Adjusting share of Mg replaced by Cd to reach a chosen formation energy in Mg5ZnO6 (P31m)

Here the share of Mg replaced by Cd is varied until the calculated formation energy of Mg5ZnO6 (P31m) lies within 0.0700 eV/atom of −1.0628 eV/atom. All runs use PBEsol in GPAW. The available settings are 0, 20, 60, 80 and 100 %, and runs at any other setting are not possible.

The initial run is made at 20 % and returns −2.1774 eV/atom. This is too low, and a single run does not show which way the setting should move, so a second run follows at 60 %. It gives −1.6313 eV/atom.

Since the last change helped but fell short, the setting is pushed further to 100 %. The result there is −1.0798 eV/atom. The value is close enough to the target, and the workflow ends the search at this point.